Among 10 antimony-doped crystals, one with a change in volume per atom of 1.20 % within 0.20 % is the goal. We compute the change in volume per atom candidate by candidate with SevenNet-l3i5 in SevenNet 0.13.0.

The following table reports the distance to the site's neighbours of each candidate as known from earlier calculations.

```json
[
  {"candidate": "Ge", "crystal structure": "diamond", "defect": "Sb-doped, cell of 32 atoms", "mean distance to neighbours (Å)": 2.674},
  {"candidate": "ScAuSn", "crystal structure": "half-Heusler", "defect": "Sb-doped, cell of 24 atoms", "mean distance to neighbours (Å)": 2.839},
  {"candidate": "Ge3N4", "crystal structure": "P6_3/m", "defect": "Sb-doped, cell of 28 atoms", "mean distance to neighbours (Å)": 2.023},
  {"candidate": "Hf3N4", "crystal structure": "I-43d", "defect": "Sb-doped, cell of 28 atoms", "mean distance to neighbours (Å)": 2.392},
  {"candidate": "ZnCO3", "crystal structure": "R-3c", "defect": "Sb-doped, cell of 40 atoms", "mean distance to neighbours (Å)": 2.298},
  {"candidate": "WSiGe", "crystal structure": "C2/m", "defect": "Sb-doped, cell of 36 atoms", "mean distance to neighbours (Å)": 2.777},
  {"candidate": "RbNiCl3", "crystal structure": "P6_3/mmc", "defect": "Sb-doped, cell of 30 atoms", "mean distance to neighbours (Å)": 2.639},
  {"candidate": "CdCu2SnSe4", "crystal structure": "I-42m", "defect": "Sb-doped, cell of 32 atoms", "mean distance to neighbours (Å)": 2.679},
  {"candidate": "Hg2SeS", "crystal structure": "P3m1", "defect": "Sb-doped, cell of 32 atoms", "mean distance to neighbours (Å)": 2.773},
  {"candidate": "Si7Ge", "crystal structure": "R-3m", "defect": "Sb-doped, +0.8% biaxial strain in the (0001) plane, cell of 32 atoms", "mean distance to neighbours (Å)": 2.802}
]
```

Among antimony-doped crystals, a larger distance to the site's neighbours mostly goes with a smaller change in volume per atom, as earlier results show. The search uses this to pick candidates.

First in line is Sb-doped Hf3N4, with a calculated change in volume per atom of 2.05 %. To bring the result down, the next candidate is Sb-doped Ge, whose distance to the site's neighbours of 2.674 Å is larger. It gives 1.48 %. From the last two results, a linear estimate places the target at a distance to the site's neighbours of about 2.813 Å. We choose Sb-doped Si7Ge, whose distance to the site's neighbours of 2.802 Å is nearest, and obtain 1.28 %. This meets the target of 1.20 %, so this crystal is the one sought.